A crystal with the wanted shear modulus among crystals that contain silver

The aim is to find, among 14 crystals that contain silver, one with a shear modulus of 12.30 GPa, within 1.00 GPa. We calculate the shear modulus for one candidate at a time with PBE in GPAW. Earlier calculations have already provided the volume per atom for all candidates. They are:

| candidate | structure | volume per atom (Å³) |
|---|---|---|
| KAg2PS4 | I-42m | 23.5 |
| Cs2GaAgCl6 | P-3m1 | 31.8 |
| AlGaAg2Te4 | I-4 | 31.4 |
| Cs2AlAgBr6 | Fm-3m | 32.8 |
| Ag3I2Br | P-3m1 | 27.9 |
| CeCuAgGe2 | I-4m2 | 19.3 |
| Ni2AgSn | Heusler | 14.8 |
| NaLi2AgSe2 | P-4m2 | 21.5 |
| Ag3SI | R3 | 24.1 |
| ZrCu2Ag | Heusler | 15.9 |
| NaAgS | Pnma | 24.3 |
| AlAg3 | Cu3Au type | 17.1 |
| NaLi2AgS2 | P-4m2 | 18.9 |
| VAg3 | Cu3Au type | 17.6 |

The choice is guided by earlier results for crystals that contain silver, where the shear modulus is mostly lower when the volume per atom is larger.

The search begins with NaAgS, at 9.45 GPa.

Since that is too low, we pick KAg2PS4, whose volume per atom is smaller at 23.5 Å³. Its result is 12.99 GPa.

That matches the target of 12.30 GPa, so the search ends here.